**Biaxial strain in the (001) plane as a means of setting the density of LaTaPb2O6 (C2/m)**

The question taken up next concerns LaTaPb2O6 (C2/m): which biaxial strain in the (001) plane gives it a density of 8.79 g/cm³, to within 0.02 g/cm³? It is settled by calculations with MACE-MPA-0 in MACE. Calculations are available at -3, -1.5, 0, +1.5 and +3 % and at no other settings.

The first run, at 0 %, gives 8.71 g/cm³.
With the current result too low, the next step follows from the fact that stretching a crystal usually lowers its density. That step is -1.5 %, and its value is 8.78 g/cm³.
That is close enough to the target of 8.79 g/cm³, so no further run is needed.